Target density: a search among crystals that contain rhenium

This memo tracks a search through 11 crystals that contain rhenium for a density of 7.1 g/cm³, within 0.5 g/cm³. Each candidate is run separately with PBE in VASP.

Each candidate's mean atomic mass is known beforehand and is listed here.

<table>
<tr><th>candidate</th><th>structure</th><th>mean atomic mass (u)</th></tr>
<tr><td>Na2ReP2</td><td>I4/mmm</td><td>58.83</td></tr>
<tr><td>GaRe2Sb3</td><td>P6/mmm</td><td>134.57</td></tr>
<tr><td>Dy3Re</td><td>Cu3Au type</td><td>168.43</td></tr>
<tr><td>Re2Br</td><td>antifluorite</td><td>150.77</td></tr>
<tr><td>K3Re</td><td>Fm-3m</td><td>75.88</td></tr>
<tr><td>Cu4Re3</td><td>Pm-3m</td><td>116.12</td></tr>
<tr><td>ReSb</td><td>zinc blende</td><td>153.99</td></tr>
<tr><td>HfRe3</td><td>Cu3Au type</td><td>184.28</td></tr>
<tr><td>InReSe4</td><td>F-43m</td><td>102.82</td></tr>
<tr><td>RuRe4W</td><td>P6/mmm</td><td>171.62</td></tr>
<tr><td>MgReSe3</td><td>cubic perovskite</td><td>89.49</td></tr>
</table>

Within crystals that contain rhenium, the density is mostly higher when the mean atomic mass is higher, based on earlier results. We lean on that here.

For the first candidate, ReSb, the density is 9.4 g/cm³. Too high. Next is GaRe2Sb3, whose mean atomic mass is lower at 134.57 u, and it gives 10.8 g/cm³. Against the rule of thumb, GaRe2Sb3 ends up further from the target. Mean atomic mass is only part of the picture, so the search goes on. Since the value is too high, we try InReSe4, which has a lower mean atomic mass of 102.82 u. Result: 7.4 g/cm³. This crystal fits the requirement, which wraps up the search after three runs.